The aim is to find the biaxial strain in the (001) plane that brings the in-plane stress of Al5SbAs4 (I-4m2) to 0.920 GPa within 0.100 GPa, using PBEsol calculations performed in VASP. The available runs are restricted to the settings -1, -0.5, +0.5 and +1 %.

A first calculation at −0.5 % gives −0.509 GPa. It is known that more stretching needs more tensile stress. With the present value too low, the appropriate next setting is +0.5 %, and it gives 0.492 GPa. A linear estimate from the last two runs places the target near +0.93 %. The closest setting available, +1 %, yields 0.968 GPa. The value is within the tolerance of the target, so the search stops here, after three runs in total.

All calculations are collected in the following table, in order of execution.

| strain (%) | in-plane stress (GPa) |
|---|---|
| −0.5 | −0.509 |
| 0.5 | 0.492 |
| 1 | 0.968 |